A target formation energy among crystals of three elements

Calculations with PBEsol in the unnamed plane-wave code are used to find which of 14 crystals of three elements has a formation energy of -2.079 eV/atom, within 0.100 eV/atom. They are made for one candidate at a time. The table below lists the mean nearest-neighbour distance of each candidate, as known from earlier calculations.

| candidate | structure | mean nearest-neighbour distance (Å) |
|---|---|---|
| Li9BiSb2 | Immm | 2.8155 |
| Hg2TeS | P4/mmm | 2.8673 |
| RePbF6 | R-3m | 2.0472 |
| V3PbO8 | Cmmm | 1.9212 |
| NbMoSi4 | C2/m | 2.6238 |
| SrCd2Ag | P4/mmm | 3.0419 |
| ZrHf5N8 | I-4 | 2.0432 |
| LuAlB4 | Cmmm | 1.9505 |
| ZrHfO4 | P4/mmm | 2.1862 |
| FeCo2Pd | Pmmm | 2.4541 |
| ZrSiO4 | P2 | 1.7129 |
| Pt6RhIr | P-6m2 | 2.7083 |
| HfTaN | P4/nmm | 2.1897 |
| CoHg3O4 | Pm | 1.9809 |

Within crystals of three elements, earlier results show a larger mean nearest-neighbour distance mostly paired with a higher formation energy, and this is what guides the choice here.

1. Starting with NbMoSi4, we find a formation energy of -0.579 eV/atom.
2. This is too high, so the next candidate should have a smaller mean nearest-neighbour distance: RePbF6, with a mean nearest-neighbour distance of 2.0472 Å. It gives -2.121 eV/atom.

With this, the crystal that matches the target of -2.079 eV/atom has been found.